Question: at which pressure does the lattice parameter c of Li2NbBiSe6 (P4/m) reach 5.2334 Å, within 0.0030 Å? Calculations with PBEsol in VASP answer it. We can run at 0, 0.5, 1 and 2 GPa only.

At 0.5 GPa, the first run gives 5.2452 Å. The current result is too high. This points to 1 GPa, because pressure usually shortens the lattice parameters, and the run at 1 GPa gives 5.2320 Å. The target, 5.2334 Å, is reached within tolerance, so the search ends here after two runs.